Dependence of the in-plane stress of Al (hcp) on biaxial strain in the (0001) plane

We sought the biaxial strain in the (0001) plane at which the in-plane stress of Al (hcp) reaches 0.811 GPa, within 0.100 GPa, using rVV10 calculations in VASP. No setting other than -1, -0.5, +0.5 and +1 % is accessible to the calculations.

A first calculation at -0.5 % yielded -0.545 GPa.

So far the result is too low. It is known that more stretching needs more tensile stress. The search therefore moves to +0.5 %. There the value is 0.870 GPa.

This lies within the tolerance of the target value. No further runs are needed.